This section determines the biaxial strain in the (001) plane at which Ta2O5 (Pmmn) attains a minimum direct gap of 3.10 eV, with a tolerance of 0.01 eV. All runs use PBE in Quantum ESPRESSO. The available runs are limited to -1.5, -1, -0.5 and 0 %.

We begin at −1.5 %. The result is 3.19 eV. With the first run at the edge of the range and its value too high, one side of the range is closed. The next run is at −1 %. Its value is 3.10 eV. This lies within the tolerance. The search ends here.